Calculations with LDA, performed in Quantum ESPRESSO 7.5, are used to locate the biaxial strain in the (11-20) plane at which Ru (hcp) has a volume per atom of 12.494 Å³, within 0.030 Å³. Within this study, a crystal can be computed at -3.6, -2.4, -1.2 and 0 % only.

An initial run is made at 0 %, and it gives 13.083 Å³. It is well established that stretching a crystal usually gives it more volume. As the current result was too high, the setting −2.4 % was the sensible next choice, and it returned 12.678 Å³. A linear estimate from the two most recent results points to roughly −3.5 %. The closest setting that can be used is −3.6 %, and it yields 12.508 Å³. This satisfies the requirement. The setting −3.6 % gives 12.508 Å³, close enough to 12.494 Å³, after three runs.